Among 11 crystals that contain yttrium, I looked for one with a mean nearest-neighbour distance of 2.33 Å to within 0.02 Å. The calculations were done with PET-OMat-S+D3(BJ) in UPET, one candidate at a time.

The mean atomic mass of each candidate is already known and is listed below.

| candidate | structure | mean atomic mass (u) |
|---|---|---|
| Y2AlN3 | R3 | 41.14 |
| YSc2AlN4 | I-4m2 | 32.73 |
| YSc2N3 | P-3m1 | 36.81 |
| Y2MgS4 | spinel | 47.19 |
| Y2AlGaN4 | R3m | 41.32 |
| YAl2InN4 | Pmm2 | 39.21 |
| LaYO3 | P-6m2 | 55.16 |
| Y2InN3 | Immm | 55.78 |
| Y2SeS2 | P-3m1 | 64.18 |
| YScGaN3 | Imm2 | 40.93 |
| Y2O3 | R-3c | 45.16 |

Among crystals that contain yttrium, a higher mean atomic mass has mostly gone with a larger mean nearest-neighbour distance in earlier results. That helped decide which candidate to try. The first candidate was Y2AlN3, with a mean nearest-neighbour distance of 2.04 Å. The result lies below the target. The next candidate was Y2InN3, with a higher mean atomic mass of 55.78 u, and it gave 2.39 Å. From the two latest results, a straight line suggests a mean atomic mass of roughly 53.27 u. Among the remaining candidates, LaYO3 is closest with 55.16 u. Its result was 2.34 Å. That matches the target of 2.33 Å within the tolerance, so this is the crystal I was looking for. It took three runs to find it.